Let's find, for AuSn4 (Ccce), the biaxial strain in the (010) plane at which the density is 8.322 g/cm³, allowing 0.009 g/cm³ either way. The calculations are done with PBE in CP2K. Our options for the calculation are -0.8, 0, +0.8 and +1.6 %. Any answer has to be one of these.

Starting with 0 %, the result is 8.359 g/cm³. We are too high at this point. The physics helps here: stretching a crystal usually lowers its density. So we move to +0.8 %, and that gives 8.324 g/cm³. Close enough to 8.322 g/cm³, and the search ends after two runs.